**Selecting from films that contain magnesium on the basis of surface energy**

This study searches 13 films that contain magnesium for a surface energy of 0.85 J/m² within 0.05 J/m². Each candidate is evaluated in turn with PBE as implemented in Quantum ESPRESSO. Earlier calculations provide the mean nearest-neighbour distance for every candidate, as summarised in the following table.

```
candidate         crystal structure    film  mean nearest-neighbour distance (Å)
MgZnCdTe3(11-20)               P3m1   4.5 Å                                 2.68
CaMg2Bi2(11-20)               P-3m1   9.6 Å                                 2.98
MgCd4Te5(100)                  Imm2   7.0 Å                                 2.81
MgTiN2(001)                    Pnma   3.6 Å                                 1.90
MgCd(110)                      Pmma   8.2 Å                                 2.98
CsMgCl3(11-20)             P6_3/mmc  11.2 Å                                 2.70
MgTi2O5(001)                   Cmcm  10.1 Å                                 1.85
MgRh(110)                 CsCl type   8.8 Å                                 2.67
MgTe(10-10)                wurtzite  12.0 Å                                 2.76
MgZn4CdO6(010)                   Cm  10.0 Å                                 1.97
MgSiN2(100)                  Pna2_1  10.6 Å                                 1.79
MgSnO3(0001)                    R-3  19.0 Å                                 2.04
MgTiCu2O4(010)                 C2/m   7.6 Å                                 1.87
```

The choice of candidates is guided by the observation, from earlier results for films that contain magnesium, that a larger mean nearest-neighbour distance tends to coincide with a lower surface energy. The first candidate, MgCd(110), gives a surface energy of 0.52 J/m². As this falls short of the target, a crystal with a smaller mean nearest-neighbour distance is chosen next: MgZnCdTe3(11-20), with 2.68 Å, which gives 0.19 J/m². MgZnCdTe3(11-20) does not follow the expected trend, as its result lies further from the target. Evidently the mean nearest-neighbour distance is not decisive on its own, and further candidates are calculated. Since the result lies below the target, the next candidate should have a smaller mean nearest-neighbour distance. The choice is MgSnO3(0001) (2.04 Å), giving 0.83 J/m². This crystal thus satisfies the target, and the search ends after three runs in total.